The aim is a density of 15.895 g/cm³, within 0.300 g/cm³, among 10 crystals that contain rhodium. Each candidate gets its own PET-OMat-S calculation in UPET.

The mean atomic mass of each candidate is already known and is listed below.

| candidate | structure | mean atomic mass (u) |
|---|---|---|
| RhTe2 | Pnnm | 119.4 |
| Rh6SiGe | P4/mmm | 89.8 |
| Cu2PdRh3 | P-62m | 90.4 |
| Au3Pd2Pt2Rh | P2/m | 162.1 |
| Ti2AlRh | P4/mmm | 56.4 |
| RhW | Pmma | 143.4 |
| RhRu2 | C2/c | 101.7 |
| TiMnRh2 | Heusler | 77.2 |
| MnNiRhPb | F-43m | 105.9 |
| V2CrRh5 | Cm | 83.6 |

For crystals that contain rhodium, past results show a higher mean atomic mass usually together with a higher density. Candidates are picked accordingly.

The search starts with V2CrRh5, whose density comes out at 10.219 g/cm³. With the value too low, RhTe2 comes next for its higher mean atomic mass of 119.4 u, and it gives 8.111 g/cm³. Moving on, since the result for RhTe2 went away from the target and does not fit the tendency. The mean atomic mass does not settle everything. With the value too low, Au3Pd2Pt2Rh comes next for its higher mean atomic mass of 162.1 u, and it gives 16.689 g/cm³. The result lies above the target, so the search moves to a lower mean atomic mass. RhW, at 143.4 u, gives 15.945 g/cm³. That matches the target within tolerance, and the search ends with this crystal.